Which biaxial strain in the (0001) plane gives In4SbAs3 (P3m1) a mean nearest-neighbour distance of 2.7037 Å, within 0.0006 Å? Each run is a SevenNet-l3i5 calculation in SevenNet 0.13.0. Calculations can be done at -1.6, -0.8, 0, +0.8 and +1.6 % only.

Run 1 at 0 % yields 2.7014 Å. The last result is too low, and stretching a crystal usually moves its atoms apart. The next run therefore uses +1.6 % and gives 2.7060 Å. From a linear estimate, the target lies at about +0.80 %. Running the nearest setting, +0.8 %: 2.7036 Å. That is near enough to 2.7037 Å, so the search ends after three runs.